### Finding the pressure that gives CuO2 (Cmcm) a chosen lattice parameter a

The lattice parameter a of CuO2 (Cmcm) is to be brought to 2.841 Å, within 0.004 Å, by choosing the pressure. r2SCAN+D3(BJ) calculations in VASP 6.6.1 are used. Calculations are available only at 0, 5, 10 and 20 GPa.

At 0 GPa, the first result is 2.945 Å.

The last result was too high. In general, pressure usually shortens the lattice parameters. This led to 5 GPa as the next setting, with a result of 2.850 Å.

The step went in the right direction but fell short. At 20 GPa, further along, the value is 2.817 Å.

A linear estimate from the last two runs puts the target near 9.1 GPa. The closest setting is 10 GPa, which gives 2.840 Å.

This is within the tolerance, and the search ended.